## Finding the biaxial strain in the (001) plane at which Sr2HfTiO6 (Amm2) reaches a target mean nearest-neighbour distance

Target: a mean nearest-neighbour distance of 2.0656 Å ± 0.0008 Å for Sr2HfTiO6 (Amm2). Runs with MACE-MPA-0+D3(BJ) in MACE vary the biaxial strain in the (001) plane until the target is met. Runs are possible only at -2.4, -1.6, -0.8 and 0 %.

We start at -0.8 % and get 2.0778 Å. The value so far is too high. Since stretching a crystal usually moves its atoms apart, the next run uses -1.6 %. It gives 2.0721 Å. A linear estimate places the target at about -2.51 %. Since -2.4 % is the nearest available setting, the next run uses it and gives 2.0661 Å. This lies within the tolerance, so the search ends after three runs.

This table collects the runs described above and keeps their original order.

| strain (%) | mean nearest-neighbour distance (Å) |
|---|---|
| -0.8 | 2.0778 |
| -1.6 | 2.0721 |
| -2.4 | 2.0661 |